Which of the 10 crystals of four elements reaches a longitudinal speed of sound of 3.828 km/s, within 0.100 km/s? We answer this by calculating candidates one at a time with PET-OMat-S in UPET.

Below are the values of mean nearest-neighbour distance for all candidates, as obtained in earlier calculations.

<table>
<tr><th>candidate</th><th>structure</th><th>mean nearest-neighbour distance (Å)</th></tr>
<tr><td>GeSnTeSe</td><td>R3m</td><td>2.862</td></tr>
<tr><td>InNiPdSb</td><td>Pmn2_1</td><td>2.621</td></tr>
<tr><td>TaWMoP3</td><td>Amm2</td><td>2.481</td></tr>
<tr><td>Ga4SbAsP2</td><td>Cm</td><td>2.434</td></tr>
<tr><td>Al9CdCoMo</td><td>P-6m2</td><td>2.612</td></tr>
<tr><td>NaScInHg</td><td>P4/nmm</td><td>3.078</td></tr>
<tr><td>Fe4Co2SiGe</td><td>P-4m2</td><td>2.444</td></tr>
<tr><td>Ti4AlCN4</td><td>R3m</td><td>2.113</td></tr>
<tr><td>TiWSiC</td><td>Pmm2</td><td>2.287</td></tr>
<tr><td>Mg3Zn2CdTe6</td><td>P31m</td><td>2.741</td></tr>
</table>

We let earlier results guide the search. For crystals of four elements, those with a larger mean nearest-neighbour distance have mostly shown a lower longitudinal speed of sound.

Our first calculation was for TiWSiC. Its longitudinal speed of sound is 5.856 km/s. That is too high, so the next candidate should have a larger mean nearest-neighbour distance. We chose Al9CdCoMo, whose mean nearest-neighbour distance is 2.612 Å, and it gives 4.585 km/s. From a linear estimate through the last two points, the target corresponds to a mean nearest-neighbour distance near 2.806 Å. The closest candidate left is GeSnTeSe, at 2.862 Å, which yields 2.986 km/s. The last two results define a straight line that reaches the target at a mean nearest-neighbour distance of about 2.730 Å. Among those left, Mg3Zn2CdTe6 is closest (2.741 Å), and its result is 3.517 km/s. A straight line through the last two results puts the target at a mean nearest-neighbour distance of about 2.670 Å. Of the remaining candidates, InNiPdSb (2.621 Å) comes nearest, and it gives 3.809 km/s. This crystal is the one we were looking for, so the search stops here.